Which of the crystals of four elements has the required formation energy?

The task is to find, among 15 crystals of four elements, a crystal whose formation energy is -0.8741 eV/atom within 0.1000 eV/atom. Each candidate is calculated in turn with MACE-MPA-0, using MACE. We begin with the mean nearest-neighbour distance of each candidate, known from previous calculations and set out below.

| candidate | structure | mean nearest-neighbour distance (Å) |
|---|---|---|
| Sc4In2BN7 | I4mm | 1.999 |
| KYNb2O6 | P4/mmm | 2.179 |
| KLiSn4Br10 | I422 | 2.894 |
| RbLaMg4As4 | P2/m | 2.778 |
| LiLaAu4Ge4 | P4mm | 2.691 |
| Nb2V2MoC5 | R-3m | 2.154 |
| Ni2Ru5Si2Ge2 | P3m1 | 2.464 |
| HfTi2GeO8 | Pmm2 | 1.953 |
| Co2NiIrGe4 | Pm | 2.385 |
| NaLaRu2O6 | Imm2 | 2.076 |
| NiCu2SnS4 | I-42m | 2.270 |
| Mg2SiGeO6 | C2/m | 1.892 |
| Zr4Ti3SnO16 | Pmm2 | 2.047 |
| Ti3Ni3Si2Ge | P-62m | 2.431 |
| HfTi2TaSi4 | Pmm2 | 2.595 |

Among crystals of four elements, a larger mean nearest-neighbour distance has mostly gone with a higher formation energy in earlier results, and this guides which candidate to try.

1. Starting with NiCu2SnS4, the calculation gives -0.3267 eV/atom.
2. To bring the value down, we move to Nb2V2MoC5, whose mean nearest-neighbour distance of 2.154 Å is smaller. Its result is -0.3368 eV/atom.
3. That is too high, so we turn to a crystal with a smaller mean nearest-neighbour distance: Sc4In2BN7, whose mean nearest-neighbour distance is 1.999 Å. It gives -0.8332 eV/atom.

The search is complete: Sc4In2BN7 gives -0.8332 eV/atom, found after three runs.